A search over the pressure for a desired maximum zone-centre phonon frequency without LO shift in MnI2 (CdI2 type)

Calculations with rev-vdW-DF2 in VASP are used to find the pressure at which the maximum zone-centre phonon frequency without LO shift of MnI2 (CdI2 type) matches 195 cm⁻¹, with a tolerance of 2 cm⁻¹. Runs were possible at 0, 2, 4, 6 and 8 GPa only, and the discussion below is confined to these settings.

At 8 GPa, the initial calculation yields a value of 212 cm⁻¹.

An extreme setting was chosen for the first run, and the result exceeds the target. Consequently the search is confined to one side of the range. The next run, at 4 GPa, returns 194 cm⁻¹.

With this result, the target of 195 cm⁻¹ is met within the tolerance, and the search concludes after two runs.

Between the runs, interpolation gives about 4.22 GPa as the setting at which the value would be exactly 195 cm⁻¹.